# Matching a target transverse speed of sound within crystals that contain titanium

The search looks among 12 crystals that contain titanium for one with a transverse speed of sound of 2.599 km/s, to within 0.070 km/s. Candidates are calculated one after the other with PET-OMat-S in UPET 0.3.1. The candidates and their volume per atom, as found in earlier calculations, are as follows.

```json
[
  {"candidate": "Ti2CuAg (P4mm)", "volume per atom (Å³)": 15.75},
  {"candidate": "Ti2CrSiC4 (P3m1)", "volume per atom (Å³)": 11.93},
  {"candidate": "TiNb3N4 (Pmm2)", "volume per atom (Å³)": 10.63},
  {"candidate": "HfTiB2 (P2_1/m)", "volume per atom (Å³)": 11.88},
  {"candidate": "TiCo6Si3Sn3 (P3m1)", "volume per atom (Å³)": 13.93},
  {"candidate": "Ti3NbSi4 (Pmmm)", "volume per atom (Å³)": 15.07},
  {"candidate": "Ti2NiW (P4/mmm)", "volume per atom (Å³)": 14.87},
  {"candidate": "TiNbAl3PtRu4 (Amm2)", "volume per atom (Å³)": 14.57},
  {"candidate": "La2TiFeO6 (Fm-3m)", "volume per atom (Å³)": 12.02},
  {"candidate": "TiTaAlRu (Pmmm)", "volume per atom (Å³)": 15.60},
  {"candidate": "TiPdSi2 (P2_1/m)", "volume per atom (Å³)": 15.15},
  {"candidate": "TiTaW5Mo (R3m)", "volume per atom (Å³)": 16.28}
]
```

Among crystals that contain titanium, a larger volume per atom has mostly gone with a lower transverse speed of sound in earlier results, and the search uses this as a guide.

The first candidate is TiCo6Si3Sn3, with a transverse speed of sound of 3.116 km/s.

Since the value is too high, the search turns to a larger volume per atom, choosing Ti3NbSi4 (15.07 Å³). It gives 3.378 km/s.

The result for Ti3NbSi4 does not follow the rule of thumb and lies further from the target. Other factors besides the volume per atom play a part, and the search goes on. Since the value is too high, the search turns to a larger volume per atom, choosing Ti2CuAg (15.75 Å³). It gives 2.646 km/s.

That matches the target of 2.599 km/s, and the search stops with this crystal.